The question here is which of 10 crystals of two elements has a maximum zone-centre phonon frequency without LO shift of 106.06 cm⁻¹, within 8.00 cm⁻¹. The maximum zone-centre phonon frequency without LO shift is calculated with PET-OMAD-S in UPET 0.3.1, one candidate at a time.

Earlier calculations provide the mean nearest-neighbour distance for all candidates. They are collected here.

| candidate | structure | mean nearest-neighbour distance (Å) |
|---|---|---|
| SiGe2 | I4_1/amd | 2.401 |
| Al3Ag | Cu3Au type | 2.848 |
| RhRu | P-3m1 | 2.617 |
| Ca2As | I4/mmm | 2.978 |
| SrBr2 | fluorite | 3.163 |
| IrSi2 | fluorite | 2.456 |
| NbP | NiAs type | 2.525 |
| CuAg3 | Cu3Au type | 2.790 |
| PtRu2 | CdI2 type | 2.611 |
| LiMg | WC type | 3.074 |

Earlier results for crystals of two elements show that those with a larger mean nearest-neighbour distance mostly have a lower maximum zone-centre phonon frequency without LO shift. This guides the choice of the next candidate.

Starting with NbP, we obtain 386.82 cm⁻¹. The result lies above the target, so the search moves to a larger mean nearest-neighbour distance. SrBr2, at 3.163 Å, gives 110.55 cm⁻¹. The search therefore ends with this crystal.